### Search for a target c-axis phonon-limited resistivity at 300 K among crystals that contain aluminium

Among 10 crystals that contain aluminium, we searched for one with a c-axis phonon-limited resistivity at 300 K of 19 μΩ cm to within 3 μΩ cm. Each candidate was calculated in turn with r2SCAN as implemented in the unnamed plane-wave code. Previous calculations give the Drude plasma energy of all candidates. They are summarised in the table that follows.

| candidate | structure | Drude plasma energy (eV) |
|---|---|---|
| Al3NiCu2 | P4/mmm | 6.465 |
| LaAlSi | P-6m2 | 2.382 |
| BaAlSi | P-6m2 | 3.381 |
| AlNiRh | P3m1 | 5.507 |
| AlNiCu | P3m1 | 6.052 |
| Ti2AlMo | P4/mmm | 4.173 |
| Ta2Al3Co | R-3m | 3.386 |
| Al3Ru2 | I4/mmm | 4.420 |
| AlWMoC | P3m1 | 4.226 |
| TiAlRu2 | P4/mmm | 5.123 |

Among crystals that contain aluminium, a higher Drude plasma energy mostly goes with a lower c-axis phonon-limited resistivity at 300 K, according to earlier results. We use this to guide the search. We started with LaAlSi, which gave 43 μΩ cm. With the result above the target, we turned to BaAlSi, whose Drude plasma energy of 3.381 eV is higher. It yielded 221 μΩ cm. Contrary to the rule of thumb, BaAlSi moved the result away from the target. Factors other than the Drude plasma energy must also play a part. To lower the result, the next candidate needed a higher Drude plasma energy. AlNiCu, with 6.052 eV, gave 6 μΩ cm. A straight line through the last two results puts the target at a Drude plasma energy of about 5.890 eV. Of the remaining candidates, AlNiRh comes nearest, at 5.507 eV, and it gave 17 μΩ cm. It is therefore the crystal that was looked for. The search required four runs.